Adjustment of biaxial strain in the (0001) plane to reach a specified minimum optical phonon frequency for NiTe (NiAs type)

The biaxial strain in the (0001) plane at which the minimum optical phonon frequency of NiTe (NiAs type) reaches 79.45 cm⁻¹, within 0.40 cm⁻¹, is determined from MACE-MPA-0 calculations performed with MACE 0.3.16. The accessible settings were limited to -0.5, 0, +0.5 and +1 %, and no intermediate values were considered.

The search is started at 0 %, where 82.53 cm⁻¹ is obtained. A value above the target is obtained, so a second point is required to establish the trend. At +0.5 %, 79.56 cm⁻¹ results. The result falls within the tolerance, and the search was terminated at this point.